Matching a prescribed volume per atom within a set of crystals of four elements

The question is which of 14 crystals of four elements has a volume per atom of 15.29 Å³, within 0.70 Å³. I calculate the volume per atom for one candidate at a time with PBE in the unnamed plane-wave code.

For every candidate I already have the mean atomic mass:

```
candidate    structure  mean atomic mass (u)
HfSiSnC           P3m1                  84.3
Fe4NiPtB6         C2/m                  45.2
HgSnPb4Se6       P-3m1                 135.2
Cs2LiPb3I9       P-3m1                 135.8
Ga2In2As3N          Pm                  76.0
ZnGeAsP            P-4                  61.0
La2ScGaO6        P-6m2                  48.8
Mg2Cd4TeS5        P3m1                  65.5
Ti4CrFe2Pt         R3m                  68.8
TiFe2SnH2         Amm2                  46.7
CoIrSiGe          P2_1                  88.0
Ca3Cu2Cl2O4     I4/mmm                  34.7
HfTiSbP         P6_3mc                  94.8
Sr6CSN2         P4/mmm                  59.8
```

Among crystals of four elements, a higher mean atomic mass has mostly gone with a larger volume per atom in earlier results. I let this guide my choice. For the first candidate, Cs2LiPb3I9, the result is 51.98 Å³. The value is above the target. I move to Ca3Cu2Cl2O4, whose mean atomic mass is lower (34.7 u), and obtain 15.07 Å³. The result is close enough to 15.29 Å³, so this crystal is my answer.